### Adjusting thickness of a film with (001) faces to reach a target band gap in MgO (rock salt)

The question is at which thickness of a film with (001) faces the band gap of MgO (rock salt) reaches 3.581 eV, within 0.010 eV. Calculations with WC in Quantum ESPRESSO are used to answer it. The crystal structures were relaxed beforehand with r2SCAN. Calculations could be carried out only at the following settings: 4.2, 6.3, 8.4 and 10.5 Å.

At 8.4 Å, the result was 3.674 eV. The value exceeds the target, and one run alone does not indicate the direction. A second run at 6.3 Å gave 3.585 eV. This result falls within the accepted tolerance around the target of 3.581 eV. No further setting was tested.